This entry documents a search for the biaxial strain in the (100) plane at which Ti2AlCo2Ir (Amm2) attains a density of 8.792 g/cm³ (tolerance 0.008 g/cm³), using PET-OMat-S in UPET. The search is restricted to the computed settings, namely -0.75, 0, +0.75 and +1.5 %.

Starting at 0 %, the value obtained is 8.836 g/cm³. As stretching a crystal usually lowers its density, and the value obtained so far was too high, the search continued with +0.75 %. The result was 8.787 g/cm³. This value lies within the tolerance of the target, and the search stops after two runs. By interpolation between runs, the setting for exactly 8.792 g/cm³ is about +0.673 %.